# Finding the biaxial strain in the (001) plane that gives Zn3Ag3Ge2 (Pmm2) the wanted mean nearest-neighbour distance

The question for this entry: at which biaxial strain in the (001) plane does the mean nearest-neighbour distance of Zn3Ag3Ge2 (Pmm2) reach 2.7310 Å, within 0.0010 Å? We answer it with PET-OMAD-S calculations in UPET. The setup allows runs at 0, +0.8, +1.6 and +2.4 % and at nothing in between.

Our first setting is +0.8 %. It gives 2.7391 Å. Too high, but one point says nothing about the direction. A second run at +2.4 % gives 2.7237 Å. From the last two runs, a straight line predicts the target at roughly +1.64 %. The nearest setting on offer is +1.6 %. It yields 2.7312 Å. That meets the target of 2.7310 Å within the tolerance, so no further runs are needed.